### Searching crystals that contain silver for a target band gap

This search goes through 15 crystals that contain silver looking for a band gap of 1.8 eV within 0.1 eV. The band gap of each candidate comes from a separate HSEsol calculation in VASP. We started from structures that had been relaxed with PBEsol.

The following table gives the mean atomic mass of each candidate, known before the search starts.

```
candidate       structure  mean atomic mass (u)
AgBr             wurtzite                    94
AgBiSe2              R-3m                   119
AgSb2              P2_1/c                   117
AgBi2                Cmcm                   175
LaTiAgO4             I4mm                    51
LaAgO2               R-3m                    70
YAgSO                Pmm2                    61
NaAg2Sb           Heusler                    90
Al3GaAg4O8           R-3m                    44
CsKInAgCl6          F-43m                    61
In2Ag2Te3Se            C2                   113
TlAgI2             I4/mcm                   142
Ag2S         antifluorite                    83
NaNb2AgO6              R3                    41
Ag2Te              P2_1/c                   114
```

Among crystals that contain silver, a higher mean atomic mass has mostly gone with a smaller band gap in earlier results, and the search uses this to choose candidates.

The first candidate is Al3GaAg4O8, and its band gap comes out at 2.6 eV. The result is above the target. Next is LaAgO2, whose mean atomic mass is higher at 70 u, and it comes out at 4.2 eV. For LaAgO2, the value went the wrong way despite the rule of thumb. The mean atomic mass does not tell the whole story. We need to come down, so we try TlAgI2, whose mean atomic mass of 142 u is higher. The calculation gives 1.8 eV. Since the value is within the tolerance, this is the crystal the search was meant to find.